Searching crystals of space group P4/nmm for a crystal with a target volume per atom

Among 12 crystals of space group P4/nmm, I searched for one whose volume per atom is 24.4 Å³ to within 0.5 Å³. Each candidate was calculated separately with MACE-MPA-0 in MACE 0.3.16. Below, each candidate is shown with its mean atomic mass, known in advance.

| candidate | mean atomic mass (u) |
|---|---|
| TiCrN2 | 32.0 |
| NdRh2As2 | 100.0 |
| CeRh2As2 | 99.2 |
| KYTiO4 | 34.3 |
| LaMgBiSb | 123.5 |
| NaZnSb | 70.0 |
| LiAg | 57.4 |
| LaOF | 58.0 |
| LaBeSbO | 71.4 |
| CeGa2Pd2 | 98.5 |
| CaGeBP | 38.6 |
| YAuSb2 | 132.3 |

To choose among the candidates, I rely on earlier results for crystals of space group P4/nmm, which show that those with a higher mean atomic mass mostly have a larger volume per atom.

I began with NdRh2As2, whose volume per atom I calculated as 18.5 Å³. The result is below the target. Next came YAuSb2, with a higher mean atomic mass of 132.3 u, which gave 24.3 Å³. This is the crystal the search was meant to find, and no further candidates need checking.